Search over pressure for AlBP2 (P-4m2): the lattice parameter a should come to 3.3180 Å within 0.0100 Å. Calculations: PET-OMAD-S, UPET 0.3.1. Runs are limited to 0, 5, 10, 15 and 20 GPa.

First run at 0 GPa: 3.4636 Å. The last result is too high, and pressure usually shortens the lattice parameters. The next run therefore uses 5 GPa and gives 3.4072 Å. On a straight line through the last two runs, the target falls at about 12.9 GPa. The run at 15 GPa, closest to that, gives 3.3141 Å. This meets the target within the tolerance, and no further runs are needed.